Progress on finding a wanted elastic constant C44 among crystals with the Heusler structure

Which of 11 crystals with the Heusler structure has an elastic constant C44 of 74.6 GPa, within 4.0 GPa? We calculate the elastic constant C44 one candidate at a time with PBEsol in Quantum ESPRESSO. The table shows the mean nearest-neighbour distance of every candidate, taken from earlier calculations.

| candidate | mean nearest-neighbour distance (Å) |
|---|---|
| Mg2AuAs | 2.876 |
| TaGaCu2 | 2.605 |
| Ga2CuIr | 2.601 |
| NbAlRu2 | 2.651 |
| LiNi2Si | 2.372 |
| Zn2AgAu | 2.698 |
| NaLi2As | 2.763 |
| ScGaNi2 | 2.579 |
| Ni2AgSn | 2.635 |
| HfNi2Sn | 2.684 |
| CuAu2Sn | 2.820 |

The choice follows a trend from earlier results for crystals with the Heusler structure: where the mean nearest-neighbour distance is larger, the elastic constant C44 is mostly lower.

The search begins with NaLi2As. Its elastic constant C44 is 31.6 GPa.

To bring the value up, we take Ga2CuIr, a crystal with a smaller mean nearest-neighbour distance of 2.601 Å. The result is 55.8 GPa.

We are below the target and move to a smaller mean nearest-neighbour distance: ScGaNi2, at 2.579 Å, yields 76.5 GPa.

With this result the crystal matches 74.6 GPa, and the search stops after three runs.